### Target bulk modulus: a search among crystals that contain hafnium

Among 12 crystals that contain hafnium, we look for one whose bulk modulus lies within 7.0 GPa of 215.8 GPa. The calculations use SevenNet 0.13.0 at the SevenNet-l3i5+D3(BJ) level, one candidate at a time. The mean nearest-neighbour distance of each candidate is known from earlier calculations and is listed below.

```
candidate           mean nearest-neighbour distance (Å)
ZrHfSiGeO8 (Pm)                                  1.9114
Ba3HfSn2O9 (P-3m1)                               2.2528
HfSiO4 (P2)                                      1.7170
HfO2 (P4_2/nmc)                                  2.0626
HfSe2 (CdI2 type)                                2.6695
ZrHf3O8 (P1)                                     2.0816
HfO2 (P2_1/c)                                    2.0770
HfSeS (P3m1)                                     2.5815
RbHf2AlS6 (P4/mmm)                               2.5000
HfSiSn2O8 (Cmm2)                                 1.9177
Hf2Se3S (P-3m1)                                  2.6159
HfGeO4 (Cmmm)                                    1.9447
```

Among crystals that contain hafnium, a larger mean nearest-neighbour distance has mostly gone with a lower bulk modulus in earlier results. The search uses this to decide which candidate to try.

For the first candidate, HfO2 (P4_2/nmc), the result is 184.3 GPa.

The result lies below the target. We therefore move to a smaller mean nearest-neighbour distance and try HfGeO4 (1.9447 Å), which gives 219.4 GPa.

That matches the target within the tolerance, and the search stops.